**Finding the pressure that gives Hf3Nb3Al2C4 (P3m1) the wanted lattice parameter a**

We're searching for the pressure that gives Hf3Nb3Al2C4 (P3m1) a lattice parameter a of 3.175 Å, plus or minus 0.002 Å, by running r2SCAN in VASP at several settings. Runs exist for 0, 2, 4, 6 and 8 GPa. Those are the only settings we can pick from.

Starting at 0 GPa, the result is 3.216 Å.
The current value is too high. It is known that pressure usually shortens the lattice parameters. Following that, the next setting is 4 GPa, with a result of 3.195 Å.
Using a straight line through the two latest runs, we'd expect the target at about 7.8 GPa. We run the nearest setting, 8 GPa, and get 3.175 Å.
Since this is within the tolerance of the target value, there is no need for another run.

The runs from the steps above are collected in the table below, in order.

<table>
<tr><th>pressure (GPa)</th><th>a (Å)</th></tr>
<tr><td>0</td><td>3.216</td></tr>
<tr><td>4</td><td>3.195</td></tr>
<tr><td>8</td><td>3.175</td></tr>
</table>